## A search over the strain along [010] under uniaxial stress for a desired volume per atom in AlGa3AsP3 (Cm)

At which strain along [010] under uniaxial stress does the volume per atom of AlGa3AsP3 (Cm) come to 20.473 Å³, within a tolerance of 0.030 Å³? Calculations with PBEsol, carried out in VASP, are used to answer this. Runs were possible at -3, -1.5, 0, +1.5 and +3 % only, and the discussion below is confined to these settings.

A first run is made at -1.5 %, yielding 20.629 Å³. At -3 %, the calculation gives 20.456 Å³. This setting was selected because the preceding value was too high and because stretching a crystal usually gives it more volume.

As this value is within the tolerance of the target, the search is concluded, having required two runs in total. Between the runs, interpolation gives about -2.85 % as the setting at which the value would be exactly 20.473 Å³.